# The biaxial strain in the (0001) plane at which Zn4CdSe3S2 (R3m) reaches a given strain normal to the plane

At what biaxial strain in the (0001) plane does the strain normal to the plane of Zn4CdSe3S2 (R3m) come to −1.681 %, within 0.200 %? This is answered by calculations with PBEsol, carried out in VASP 6.6.1. The data set contains runs for -2.4, -1.2, +1.2 and +2.4 %, and for no other settings.

The search starts at −1.2 %, where the result is 0.857 %.

The value so far is too high. Since a crystal that is stretched in a plane usually gets thinner across it, the next run uses +1.2 %, which gives −0.829 %.

From a straight line through the last two points, the target lies at about +2.4 %. The run at +2.4 %, which is closest to that, gives −1.612 %.

That lies close enough to the target of −1.681 %, so no further runs are needed.